# Determination of the strain along [0001] under uniaxial stress at which ZrS2 (CdI2 type) attains a target minimum direct gap

The aim was to find the strain along [0001] under uniaxial stress for which the minimum direct gap of ZrS2 (CdI2 type) equals 1.50 eV to within 0.01 eV. To this end, LDA calculations were run with Elk 10.4.9. The geometries used were obtained from a preceding relaxation with HSE06+D3. Only the settings -1.5, -1, -0.5 and 0 % can be used for the runs.

At -1.5 %, a value of 1.47 eV was obtained in the first run. A value below the target was obtained in the first run, which used a setting at one end of the range. The search is therefore continued on the one remaining side, with -0.5 %. The result is 1.53 eV. A linear estimate from the two most recent runs gives about -1.00 %. Since -1 % is the nearest available setting, it was used. The result was 1.50 eV. The target of 1.50 eV is thus met within the tolerance, and the search is ended after three runs.